### Searching crystals that contain zinc for a given elastic constant C44

We search 10 crystals that contain zinc for an elastic constant C44 of 50 GPa, within 2 GPa. The calculations use SevenNet-l3i5 in SevenNet. One candidate is done at a time. From earlier calculations, the volume per atom is known for every candidate. It is listed below.

| candidate | structure | volume per atom (Å³) |
|---|---|---|
| BaZn4Si3 | P4/mmm | 19.5 |
| ZnCd2HgTe4 | P3m1 | 34.9 |
| MgZnTe2 | P3m1 | 32.1 |
| Zn2CdHg3Se6 | P3m1 | 28.3 |
| NbZn3 | Cu3Au type | 15.4 |
| Mg3Zn4CdO8 | R-3m | 10.5 |
| Mg2ZnCdO4 | P4/mmm | 11.1 |
| ZnCd2Se2S | I-4m2 | 26.5 |
| ZnSn3O4 | Pm-3m | 15.2 |
| Zn3Cu2O5 | R3m | 12.1 |

Among crystals that contain zinc, earlier results link the two properties. When the volume per atom is larger, the elastic constant C44 is mostly lower. The choice follows this. First candidate: Zn3Cu2O5, giving 8 GPa. Since the result is too low, the next candidate has a smaller volume per atom. This is Mg3Zn4CdO8, with 10.5 Å³. Its result: 49 GPa. The result is within the tolerance. The search ends with this crystal.